The band gap of crystals of 5 elements and the selection of a candidate

In this section, 14 crystals of 5 elements were searched for one with a band gap of 1.48 eV to within 0.10 eV. The runs were made one after another with HSE06@PBE in GPAW. The calculations started from structures that had already been relaxed with LDA.

The values of the mean atomic mass, known in advance for each candidate, are collected below.

```
candidate      structure  mean atomic mass (u)
K2Li8TaNbO10          P1                    26
MgZnCdHgTe4          I-4                   114
BaSrZnMoO6         F-43m                    48
YNbSiGeS8          I-4m2                    45
LiTaNbAgO6            R3                    48
Ba2SrCaSn4O12     I4/mmm                    53
CsHgSbSe2S        Cmc2_1                   108
AlGaIn2As2P2        Pmm2                    67
BaSrHfSnO6        P4/mmm                    62
Cs2Cd2Sb2SeS5         Cm                    81
BaSrHfSnO6          P4mm                    62
Zn8Cd2Te5Se4S         Pm                    87
HfSi2GeSn2N8          Pm                    47
ZrSnPb2S2O4         I4/m                    75
```

In choosing among the candidates, use was made of earlier results for crystals of 5 elements: those with a higher mean atomic mass had mostly shown a smaller band gap.

For YNbSiGeS8, the first candidate, the band gap was 1.65 eV.

The result exceeded the target, and a candidate with a higher mean atomic mass was chosen, LiTaNbAgO6 at 48 u. This gave 3.98 eV.

The result for LiTaNbAgO6 moved away from the target, against the rule of thumb, so the mean atomic mass was not all that counted. The search went on. As the value was above the target, Zn8Cd2Te5Se4S was calculated next, having a higher mean atomic mass, 87 u. It gave 1.42 eV.

It was thus the crystal that had been looked for, with a result matching the target of 1.48 eV.